Setting the lattice parameter a of LaYSc2O6 (Pm) by variation of pressure

Calculations (SevenNet-l3i5, SevenNet 0.13.0) are used to find at which pressure the lattice parameter a of LaYSc2O6 (Pm) equals 6.1756 Å, to within 0.0100 Å. Only the settings 0, 1.5, 3 and 4.5 GPa are available for calculation.

A first run at 3 GPa gives 6.0493 Å.

The value so far is too low. Since pressure usually shortens the lattice parameters, the next setting was taken on the side this indicates: 0 GPa, which gave 6.1995 Å.

Since the target falls between the values at 0 GPa and 3 GPa, a run at 1.5 GPa follows. Result: 6.1332 Å.

Neither 0 GPa nor 1.5 GPa gives a result within the tolerance, although the target of 6.1756 Å lies between their results and no setting exists between the two. Closest result: 6.1995 Å, for 0 GPa. The target would be reached at about 0.5 GPa on a straight line between the two results.

All runs are collected below in the order performed.

\begin{tabular}{lr}
\hline
pressure (GPa) & a (Å) \\
\hline
3 & 6.0493 \\
0 & 6.1995 \\
1.5 & 6.1332 \\
\hline
\end{tabular}